The aim is to locate the share of Sr replaced by Ca for which the lattice parameter a of K2Ba3Sr3 (R3m) comes to 6.99 Å within 0.01 Å, using PBE in VASP 6.6.1. Keep in mind that the available settings are limited to 0, 33.3, 66.7 and 100 %.

The search begins at 100 %, which gives 6.84 Å. The first run used the setting at the very end of the range, and its result was too low, so the search continued with the settings on the only side left, beginning with 33.3 %. It gave 6.99 Å. The result is within the tolerance, which ends the search after two runs.